Of 8 crystals that contain aluminium, which reaches a band gap of 5.602 eV, within 0.100 eV? Calculations with r2SCAN0 in VASP answer this, one candidate at a time. Values of the mean nearest-neighbour distance, taken from earlier calculations, are listed for all candidates.

| candidate | structure | mean nearest-neighbour distance (Å) |
|---|---|---|
| Mg2Al3GaO8 | R-3m | 1.915 |
| ScAlN2 | P-4m2 | 1.962 |
| AlInAsP | P3m1 | 2.465 |
| AlInSbAs | P3m1 | 2.547 |
| ScAl3N4 | P-43m | 1.925 |
| AlCuTe2 | I-42d | 2.600 |
| Sc3AlN4 | P-43m | 1.996 |
| AlN | zinc blende | 1.881 |

Within crystals that contain aluminium, earlier results show mean nearest-neighbour distance and band gap mostly moving in opposite directions, a larger mean nearest-neighbour distance with a smaller band gap. This guides the search.

The first candidate is ScAlN2, with a band gap of 4.319 eV.

The result lies below the target, so AlN is tried next, as its mean nearest-neighbour distance is smaller (1.881 Å). It gives 5.713 eV.

The last two results, joined by a straight line, suggest a mean nearest-neighbour distance of about 1.887 Å. The nearest candidate still available is Mg2Al3GaO8 at 1.915 Å. It gives 7.782 eV.

The rule of thumb fails for Mg2Al3GaO8, whose result lies further from the target. The mean nearest-neighbour distance is not the only factor. To bring the value down, a candidate with a larger mean nearest-neighbour distance is taken: ScAl3N4, at 1.925 Å. The result is 5.534 eV.

Result for ScAl3N4: 5.534 eV. This meets the target of 5.602 eV.